# Finding the biaxial strain in the (0001) plane that gives LiGaS2 (P-3m1) a target minimum optical phonon frequency

At which biaxial strain in the (0001) plane does the minimum optical phonon frequency of LiGaS2 (P-3m1) reach 166 cm⁻¹, within 2 cm⁻¹? This is answered here by calculations with PBEsol in VASP 6.6.1. For reference, the available settings are -3, -1.5, 0, +1.5 and +3 %, and no others.

A first run is made at +1.5 %. The result is 141 cm⁻¹. Since the result is too low and the direction is not yet known, the next run is at +3 %. It yields 126 cm⁻¹. A linear estimate based on the two most recent runs points to about -1.0 %. Running at the nearest setting, -1.5 %, gives 156 cm⁻¹. From the last two runs, a linear estimate gives roughly -3.0 %. The next run is at -3 %, the nearest available setting, with a result of 166 cm⁻¹. With this, the target of 166 cm⁻¹ is reached within the tolerance, and no further runs are needed.

All runs described so far appear in the following table, in the order they were carried out.

```
strain (%)  min. optical phonon at Γ (cm⁻¹)
1.5                                     141
3                                       126
-1.5                                    156
-3                                      166
```